For Sb3AsSe3 (R3m) we search for the strain along [1-100] under uniaxial stress that gives a volume per atom of 28.94 Å³ within 0.04 Å³. Each run is a PBE+D3(BJ) calculation in VASP. Calculations can be done at -2.4, -1.2, 0, +1.2 and +2.4 %, and at no other setting.

At 0 % the result is 28.72 Å³.
The current result is too low. It helps to recall that stretching a crystal usually gives it more volume. Following that, we moved to +1.2 %, with a result of 28.93 Å³.
That is within the tolerance, so the search ends here.